Using VASP 6.6.1 and PBEsol, a series of runs was performed on WMoSi4 (C2/m) to locate the thickness of a film with (100) faces at which its density of states near the Fermi level equals 1.16 states/eV per atom within 0.04 states/eV per atom. The crystal structures used here had previously been relaxed with PBE. The setting may take the values 3.9, 7.9, 11.8 and 15.7 Å and no others.

The search begins at 7.9 Å, where the result is 0.57 states/eV per atom.

Being below the target, the first value does not by itself indicate how to proceed, so 11.8 Å is tried next and gives 0.44 states/eV per atom.

Reversing direction to 3.9 Å gives 1.15 states/eV per atom, as the previous step had led away from the target.

This agrees with the target of 1.16 states/eV per atom within the tolerance, and the search ends after three runs.